Tuning the volume per atom of HgPbSe2 (P-4m2) through the share of Se replaced by Te

We want to know the share of Se replaced by Te for which the volume per atom of HgPbSe2 (P-4m2) comes to 36.8 Å³ within 0.3 Å³. Calculations with PBEsol, carried out in VASP, will tell us. Only 0, 25, 50, 75 and 100 % are available as settings for the runs, and any answer must be chosen from among them.

The first calculation, at 75 %, yields 38.5 Å³.

Because the result is too high and a single run says nothing about the direction, we add a run at 50 %. The result is 36.8 Å³. This result is within the tolerance, which completes the search.